Which of 8 crystals that contain gallium has a shear modulus of 39 GPa, within 2 GPa? To find out, the shear modulus is calculated with PET-MAD-S 1.6 in UPET for one candidate at a time.

The table that follows lists the volume per atom of each candidate, taken from earlier calculations.

```
candidate   structure  volume per atom (Å³)
GaIn2Sb2As         Pm                 30.68
AlGa7Sb8         Pmm2                 28.99
GaB2SbAs2        P3m1                 18.07
Ga3AlAs4        Pm-3m                 18.73
GaInCdS4         Ama2                 24.80
Ga5AsPN3           Cm                 14.78
Ga4N3F3            C2                 10.74
AlGaIn4As6       C222                 26.46
```

Previous results for crystals that contain gallium indicate that a larger volume per atom mostly comes with a lower shear modulus. Candidates are chosen with this in mind.

We begin with GaIn2Sb2As, which gives 24 GPa. Being too low, the value points to a smaller volume per atom. Accordingly, AlGaIn4As6 (26.46 Å³) is calculated next, giving 30 GPa. The linear estimate from the last two results is a volume per atom of about 20.13 Å³. Closest to this among those left is Ga3AlAs4 at 18.73 Å³, giving 38 GPa. Here the target of 39 GPa is met, and the crystal in question has been found after three runs.